We look among 13 crystals that contain sodium for one with an elastic constant C11 of 169 GPa, within 7 GPa. The candidates are calculated one after the other with MACE-MPA-0, using MACE.

Earlier calculations give the volume per atom for every candidate, as set out in the following table.

| candidate | structure | volume per atom (Å³) |
|---|---|---|
| Na2MgSi2O6 | R-3 | 12.451 |
| Na3LiNb2Sb2O12 | R3 | 11.891 |
| Na2InSn | P6_3/mmc | 29.464 |
| Na2Li2Ta3NbO12 | R3 | 11.767 |
| Na4PtO4 | I4/m | 13.857 |
| NaLiNbSbS6 | R3 | 24.574 |
| Na2Li2TaNb3O12 | R3 | 11.900 |
| NaAlGe | half-Heusler | 21.711 |
| NaRu2BiO6 | P4/mmm | 12.374 |
| NaEuGa6 | P4/mmm | 20.555 |
| NaLaPb2O6 | P4/mmm | 15.327 |
| Na2AgSn | P6_3/mmc | 26.317 |
| Na7Pt4Sb | R3 | 26.557 |

Within crystals that contain sodium, earlier calculations suggest that a larger volume per atom usually comes with a lower elastic constant C11. That tendency guides which candidate is tried next.

For the first candidate, Na2InSn, the elastic constant C11 comes out at 32 GPa. The result is below the target. We therefore move to a smaller volume per atom and take NaEuGa6 (20.555 Å³), which gives 62 GPa. As the result lies below the target, the next choice is Na2Li2Ta3NbO12, with a smaller volume per atom of 11.767 Å³. It gives 191 GPa. From the last two results, a straight line suggests a volume per atom of about 13.266 Å³. The remaining candidate closest to this is Na4PtO4 (13.857 Å³), giving 49 GPa. The last two results, taken on a straight line, point to a volume per atom of about 12.091 Å³. We therefore take Na2Li2TaNb3O12, whose volume per atom of 11.900 Å³ is nearest, and obtain 168 GPa. This crystal is therefore the one we were looking for, and no further candidates need checking.